A survey of crystals of two elements in search of a wanted longitudinal speed of sound

The question here is which of 13 crystals of two elements has a longitudinal speed of sound of 3.5 km/s, within 0.2 km/s. The longitudinal speed of sound is calculated with PBEsol in VASP 6.6.1, one candidate at a time.

The following table gives the volume per atom of the candidates, as found in earlier calculations.

| candidate | structure | volume per atom (Å³) |
|---|---|---|
| EuO | rock salt | 15.273 |
| La2O3 | P-4m2 | 18.127 |
| PtBi | NiAs type | 22.630 |
| Ta3Mo | P4/mmm | 16.990 |
| TaP | rock salt | 15.770 |
| MnAl2 | P4/mmm | 15.587 |
| NbPt2 | Immm | 15.515 |
| Te5Se | P1 | 30.589 |
| CoSi | C2/m | 10.601 |
| LiIn | CsCl type | 18.784 |
| TaC | zinc blende | 13.777 |
| Ag2Te | Cmce | 22.672 |
| FeO | rock salt | 9.588 |

For crystals of two elements, a larger volume per atom mostly goes with a lower longitudinal speed of sound, as earlier results show. We use this to choose among the candidates.

The first candidate is EuO, and its longitudinal speed of sound comes out as 4.8 km/s.

The result is too high. Following the rule of thumb, we pick LiIn, which has a larger volume per atom of 18.784 Å³, and obtain 3.5 km/s.

That settles the search: this crystal is the one that was looked for.